## Adjusting the biaxial strain in the (0001) plane to set the volume per atom of MgZn5O6 (R3)

Calculations with MACE-MPA-0 in MACE were made to find at which biaxial strain in the (0001) plane the volume per atom of MgZn5O6 (R3) would come to 12.50 Å³, with a tolerance of 0.03 Å³. No settings other than -2, -1, 0, +1 and +2 % could be used for the runs.

The value obtained in the first run, at 0 %, was 12.36 Å³. The current result was too low. As stretching a crystal usually gives it more volume, the setting was moved to +2 %, where the value came out at 12.61 Å³. A straight line through the two most recent runs met the target at roughly +1.1 %. Since +1 % was the nearest available setting, it was taken next. It gave 12.49 Å³. With this value inside the tolerance, the search was complete after three runs.